In this exercise, the strain along [0001] under uniaxial stress is varied until the effective electron mass of SiO2 (P3_121) equals 0.905 mₑ within 0.010 mₑ. The values are calculated with PBE using GPAW. The admissible settings for a run are -3, -2, -1 and 0 %. No other values can be treated.

We begin at -2 %, which yields 0.960 mₑ. The result lies above the target. To learn in which direction to move, we make a second run at 0 % and obtain 1.185 mₑ. Since the last step went the wrong way, we reverse direction and try -3 %. This gives 0.908 mₑ. This lies within the tolerance of the target, and the search ends here after three runs.